The search concerns 13 crystals that contain arsenic. The aim is to find one with a Fermi velocity of 5.2 ×10⁵ m/s ± 0.2 ×10⁵ m/s, calculating the candidates one at a time with rev-vdW-DF2 in CP2K. Values of the mean nearest-neighbour distance from earlier calculations are given below for all candidates.

| candidate | structure | mean nearest-neighbour distance (Å) |
|---|---|---|
| GePbAs2 | R3m | 2.5634 |
| CdGeAsP | R3m | 2.4943 |
| MoAs2 | I4/mmm | 2.7754 |
| BaPdAs | P-6m2 | 2.8587 |
| NbAs2 | I4/mmm | 2.7870 |
| WAs | I4_1md | 2.5716 |
| TaNbAsP | Imm2 | 2.5656 |
| MoAs | I4_1md | 2.5729 |
| TaAs | wurtzite | 2.6319 |
| Ag3As | Pmm2 | 2.9118 |
| TaAsCl | R3m | 2.5899 |
| WAs | wurtzite | 2.5638 |
| TaAs2 | I4/mmm | 2.7802 |

Earlier results for crystals that contain arsenic show that those with a larger mean nearest-neighbour distance mostly have a higher Fermi velocity. This guides the choice.

CdGeAsP is calculated first and gives a Fermi velocity of 3.8 ×10⁵ m/s. The value lies below the target. Next comes TaAsCl, which has a larger mean nearest-neighbour distance, namely 2.5899 Å, and gives 3.5 ×10⁵ m/s. The value for TaAsCl went against the rule of thumb, away from the target. This shows that the mean nearest-neighbour distance does not account for everything. The search carries on. Since the value is too low, the search moves to a larger mean nearest-neighbour distance. MoAs2, with 2.7754 Å, gives 5.3 ×10⁵ m/s. This crystal fulfils the condition. The search ends after three runs.